Finding the pressure at which Al2BN3 (P6_3mc) reaches a target volume per atom

Calculations with PBEsol in VASP were used to determine the pressure at which Al2BN3 (P6_3mc) attains a volume per atom of 8.58 Å³, within 0.02 Å³. Within this study, runs can be made at 0, 4, 8 and 12 GPa and at no other setting.

Our initial setting of 0 GPa gives 8.99 Å³. At this stage the result was too high. It is known that pressure lowers the volume per atom, so 8 GPa was chosen next, giving 8.71 Å³.

A straight line through the last two runs reaches the target at about 11.7 GPa. The nearest available setting, 12 GPa, gives 8.58 Å³. Since this result is within the tolerance, no further runs were needed. In total, the search took three runs.